### Screening crystals of space group Immm by static permittivity

I searched 11 crystals of space group Immm for a static permittivity of 15.48, allowing 1.00. The calculations were made with r2SCAN in the unnamed code, one candidate after another.

For each candidate, the band gap has been calculated previously and is given in the following table.

<table>
<tr><th>candidate</th><th>band gap (eV)</th></tr>
<tr><td>Ba3SrO8</td><td>2.883</td></tr>
<tr><td>MgZn3F8</td><td>4.897</td></tr>
<tr><td>Na2PtO2</td><td>1.976</td></tr>
<tr><td>Sc2InN3</td><td>1.547</td></tr>
<tr><td>SrMg2O3</td><td>4.093</td></tr>
<tr><td>Hf3SiO8</td><td>3.333</td></tr>
<tr><td>NaC</td><td>3.788</td></tr>
<tr><td>Hf3SnO8</td><td>3.413</td></tr>
<tr><td>Zr3SnO8</td><td>3.216</td></tr>
<tr><td>SrZn2O3</td><td>1.873</td></tr>
<tr><td>BaSr3O8</td><td>3.273</td></tr>
</table>

In earlier results for crystals of space group Immm, the band gaps and static permittivities mostly move in opposite directions, a larger band gap going with a lower static permittivity. I used this when choosing among the candidates.

1. The first calculation, for NaC, gave 5.36.
2. To bring the value up, the next crystal needed a smaller band gap. I took Ba3SrO8, with 2.883 eV, and the result was 15.81.

This crystal is therefore the one sought, found after two runs.